The question was which of these 13 crystals of space group Cm has a minimum direct gap of 1.62 eV, give or take 0.06 eV. I ran the candidates one by one with PBE in VASP 6.6.1.

Earlier calculations give the mean nearest-neighbour distance for each candidate:

| candidate | mean nearest-neighbour distance (Å) |
|---|---|
| AlGaSbP | 2.474 |
| LuScIn2N4 | 2.307 |
| Al2WSnO8 | 1.853 |
| Al4Ga4As3P5 | 2.404 |
| Mg3BeO4 | 1.821 |
| LiPSe2 | 2.370 |
| Si7SnC8 | 1.903 |
| Al8GaInAs10 | 2.486 |
| Al2Ga2InAs2P3 | 2.420 |
| Zn6SnTe6Se | 2.672 |
| CaZnO2 | 2.052 |
| Al3GaB2P6 | 2.151 |
| YScIn2N4 | 2.307 |

Among crystals of space group Cm, a larger mean nearest-neighbour distance mostly goes with a smaller minimum direct gap. That guides the choice here. The first candidate was Mg3BeO4. Its minimum direct gap came out at 3.74 eV. Too high. Next was Al8GaInAs10, with a larger mean nearest-neighbour distance of 2.486 Å. The result was 1.19 eV. The last two results, on a straight line, call for a mean nearest-neighbour distance near 2.374 Å. Among the remaining crystals, LiPSe2 is closest with 2.370 Å. Its result was 0.30 eV. With LiPSe2 the result moved the wrong way. So mean nearest-neighbour distance isn't the only factor. I continued from there. Being too low, this led us to a candidate with a smaller mean nearest-neighbour distance, namely Si7SnC8 (1.903 Å), for which the calculation gives 1.66 eV. This one fits, so I stopped here.